Which of the 13 films with (110) faces has an ionisation energy within 0.070 eV of 5.226 eV? I calculated the candidates in turn with PBEsol, using GPAW 26.7.0. The crystal structures had been relaxed with PBE before these calculations. The band gap of each candidate is known from earlier calculations and is listed below.

```
candidate    crystal structure                   film  band gap (eV)
Cd2TeS(110)                  –  9 Å, S at the surface          0.897
GaSb(110)          zinc blende                  8.8 Å          0.581
LiNO2(110)                Imm2                 13.9 Å          2.007
MgGeP2(110)              I-42d                  8.2 Å          0.985
SiO2(110)               C222_1                 13.2 Å          1.615
HfSnS4(110)               Imma                 10.4 Å          1.002
ZnBeO2(110)              I-42d                  7.6 Å          2.548
InP(110)                     –  8 Å, P at the surface          1.164
BN(110)            zinc blende                  5.1 Å          2.500
GeO2(110)               rutile                  9.5 Å          1.035
MgSe(110)            rock salt                  9.7 Å          0.588
ZnTe(110)          zinc blende                 17.5 Å          1.360
CdO(110)           zinc blende                  5.5 Å          0.845
```

Among films with (110) faces, a larger band gap has generally gone together with a higher ionisation energy in earlier results. The selection here is guided accordingly. The calculation for GaSb(110), the first candidate, gives 4.470 eV. The value is too low. Moving to a larger band gap, the next candidate was InP(110), with 1.164 eV, and it gave 5.251 eV. This crystal is accordingly the one that was being looked for, and no further candidates need to be examined.